The question is at what biaxial strain in the (0001) plane the minimum direct gap of Zr2SN2 (P-3m1) equals 1.45 eV, give or take 0.01 eV. Each run is a PBE calculation in CP2K 2026.2. Before the calculations, each structure was relaxed with PBEsol. Only a fixed set of settings can be run here: -1.5, 0, +1.5 and +3 %.

The first run, at 0 %, gives 1.61 eV. The value is above the target. To see which way the setting acts, we try -1.5 % and get 1.71 eV. The linear estimate from the last two runs is about +2.4 %. The closest available setting is +3 %, and it gives 1.45 eV. With 1.45 eV at +3 %, the target is met after three runs.